A mean nearest-neighbour distance of 1.9720 Å, within 0.0400 Å, is the target for a search among 15 crystals of three elements. Each candidate is calculated in turn with r2SCAN in the unnamed code.

The mean atomic mass is already known for each candidate and is listed below.

```
candidate,mean atomic mass (u)
YIn4N5 (I4/mmm),61.82
Si2N2O (Cmc2_1),20.04
NaMgGe (P4/nmm),39.98
B2SbAs (Pmm2),54.58
Ga2InAs3 (I-4m2),79.84
SrReF6 (R-3m),48.48
InAlN2 (Pmn2_1),42.45
YAl2N3 (Cmcm),30.82
TiInP2 (P4/mmm),56.16
GaInS3 (R32),56.14
HfZn2Ge (P4/mmm),95.47
V3MoSi2 (Fmm2),50.82
GaIn3S4 (Cmmm),67.80
LuRh3B (Pm-3m),98.90
LaYSe3 (Pnma),92.95
```

Among crystals of three elements, a higher mean atomic mass has mostly gone with a larger mean nearest-neighbour distance in earlier results. The choice of candidate is guided by this. The search starts with GaIn3S4, which gives 2.7480 Å. A lower mean atomic mass is sought because the last value is too high. The candidate Si2N2O (20.04 u) is taken and gives 1.6631 Å. The last two results, joined by a straight line, point to a mean atomic mass of about 33.64 u. The candidate YAl2N3, with 30.82 u, lies closest and gives 1.9839 Å. The crystal sought is thereby found, and no further candidates are examined.